**Adjusting strain along [111] under uniaxial stress to reach a chosen uniaxial stress in InN (zinc blende)**

Aim of this series: the strain along [111] under uniaxial stress giving InN (zinc blende) a uniaxial stress of 3.22 GPa within 0.40 GPa, found from runs with PET-OMat-S in UPET. The runs were limited to -2, -1, +1 and +2 %. No other settings were possible.

A first calculation at +1 % gave 1.94 GPa. The value so far was too low. Since more stretching needs more tensile stress, the next run used +2 %, on the side this pointed to, and gave 3.92 GPa. Between the neighbouring settings +1 % and +2 % the result crossed the target, 3.22 GPa, but neither run landed within the tolerance. Best result: +2 %, giving 3.92 GPa. A straight-line estimate placed the target near +1.6 %.